To find the biaxial strain in the (001) plane that gives MgSn5O6 (P4mm) a band gap of 0.611 eV (within 0.030 eV), I ran a series of LDA calculations in CP2K. Before these calculations, the structures had been relaxed with a different method, r2SCAN+D3(BJ). Only the following settings can be run: -2, -1, 0, +1 and +2 %.

The first run, at +2 %, gives 0.755 eV. At an end of the range, the first value was too high. There is nothing further out to try, so the search steps inward to 0 %, where the value is 0.475 eV. A linear estimate based on the last two runs suggests +1.0 %. The closest setting is +1 %, and the calculation there gives 0.616 eV. This result is close enough to 0.611 eV, and the search ends after three runs.

For reference, the table below lists every run from above in the order they were run.

| strain (%) | band gap (eV) |
|---|---|
| 2 | 0.755 |
| 0 | 0.475 |
| 1 | 0.616 |